Calculations with VASP 6.6.1 at the PBE level are used to find the pressure at which Fe4Co3 (R3) has a lattice parameter c of 6.152 Å ± 0.008 Å. The permitted settings are 0, 2.5, 5 and 10 GPa. No other values can be requested.

Starting value: 6.130 Å at 5 GPa.
Value so far: too low. Physically, pressure usually shortens the lattice parameters. The search therefore moves to 0 GPa, with the result 6.172 Å.
A straight line through the last two runs reaches the target at about 2.4 GPa. The nearest available setting is 2.5 GPa, which gives 6.150 Å.
With 6.150 Å at 2.5 GPa, the target of 6.152 Å is met after three runs.